We want the transverse strain of ErSc (WC type) at 0.18 %, within 0.03 %, and need the strain along [0001] under uniaxial stress that gets us there. Method: MACE-MPA-0, program: MACE 0.3.16. The available settings are limited to -1.5, -0.75, +0.75 and +1.5 %, and the answer must be sought among these.

Run 1 at +0.75 % gives -0.17 %. The value so far is too low. Since a crystal that is stretched in one direction usually shrinks across it, the next run uses -1.5 %, which gives 0.34 %. Going by a linear estimate, about -0.79 %. The nearest setting is -0.75 %, giving 0.17 %. -0.75 % does it, with 0.17 %. That is three runs in total.